# Thickness of a film with (0001) faces as a control on the minimum direct gap of SiO2 (P3_221)

This search targets a minimum direct gap of 3.49 eV, within 0.01 eV, for SiO2 (P3_221). The variable is the thickness of a film with (0001) faces, and PBE calculations in CP2K supply each value. Only the settings 5.5, 7.4, 9.2 and 11 Å enter the calculations, so the answer must come from among them.

A first run at 11 Å returns 3.67 eV. With the first run at the edge of the range and its value too high, every remaining candidate lies on one side. The search turns to 7.4 Å and obtains 3.52 eV. The direction is right, but the step falls short. At 5.5 Å, further along, we obtain 3.48 eV. This meets the target of 3.49 eV within the tolerance, so no further runs are needed.